The aim was a volume per atom of 10.949 Å³ for Ga3AlN4 (P3m1), to within 0.040 Å³, by adjusting the biaxial strain in the (10-10) plane. The calculations used PBEsol in VASP 6.6.1. It should be said that the calculations are restricted to -2.4, -1.2, 0, +1.2 and +2.4 %.

At 0 %, the calculation gives 11.139 Å³. Because stretching a crystal usually gives it more volume, and the current value is too high, the appropriate next step is -2.4 %. The run there gives 10.782 Å³. Linearly, the target would be reached at about -1.3 %. The nearest setting available is -1.2 %, and it yields 10.959 Å³. This meets the target within the tolerance. The search is complete after three runs.